**Which of the crystals that contain copper has the wanted density**

Question: which of these 12 crystals that contain copper reaches a density of 7.752 g/cm³, within 0.200 g/cm³? I answer it by calculating candidates one by one with PBE in CP2K 2026.2.

I use the known mean atomic mass of the candidates, given in the following table.

```
candidate	structure	mean atomic mass (u)
Al8Cu3Rh	C2	42.45
AlCoCu2	P2/m	53.25
CuSe2	Pnnm	73.83
Cu2AuAsSe3S	Cm	83.49
Li2Cu2WS4	I-42m	50.34
AlCuAg2	I-4m2	76.57
ScCuSi2O6	C2/c	26.07
ZrCu2WO6	R-3	49.81
CuAg3Sn2	Immm	104.10
GaCu	P4/mmm	66.63
HfTiCu2Ge2	I4mm	83.12
CuSn	P4/mmm	91.13
```

Earlier results for crystals that contain copper show that those with a higher mean atomic mass mostly have a higher density. I use this to choose the next candidate.

1. For HfTiCu2Ge2, my first candidate, I obtain 8.778 g/cm³.
2. The result is above the target. Next I try GaCu, whose mean atomic mass is lower (66.63 u), and obtain 7.788 g/cm³.

This crystal is the answer, and I need no further candidates.